## Biaxial strain in the (0001) plane and the mean nearest-neighbour distance of Sc2InN3 (P-3m1)

The task is to find the biaxial strain in the (0001) plane at which the mean nearest-neighbour distance of Sc2InN3 (P-3m1) reaches 2.2394 Å, within 0.0030 Å. PET-MAD-S 1.6 calculations in UPET provide the answer. The setup permits calculations at -2.4, -1.2, 0, +1.2 and +2.4 % and at no other settings.

We start at 0 % and obtain 2.2553 Å. The current result is too high, and stretching a crystal usually moves its atoms apart. The search therefore tries −2.4 % next and obtains 2.2279 Å. The linear estimate from the last two runs puts the target near −1.4 %. We run the closest setting, −1.2 %, and get 2.2414 Å. This is close enough to 2.2394 Å to meet the tolerance, so no further runs follow.